**Finding the strain along [0001] under uniaxial stress at which AlGa2InO6 (R3) reaches a set volume per atom**

For AlGa2InO6 (R3), find the strain along [0001] under uniaxial stress at which the volume per atom comes to 10.34 Å³ within 0.01 Å³. Each run is a calculation with PBE in Quantum ESPRESSO. Only the following settings are available: -2, -1, 0, +1 and +2 %.

To begin, 0 % is tried, giving 10.40 Å³. So far the result is too high, and stretching a crystal usually gives it more volume. This points to -2 % as the next setting. It gives 10.28 Å³. From the last two runs, a linear estimate gives about -1.0 %. Of the settings available, -1 % is nearest: 10.34 Å³. The search therefore ends here, after three runs, with a result close enough to 10.34 Å³.

All runs described above are listed below in the order in which they were made.

```
strain (%)  volume per atom (Å³)
0                          10.40
-2                         10.28
-1                         10.34
```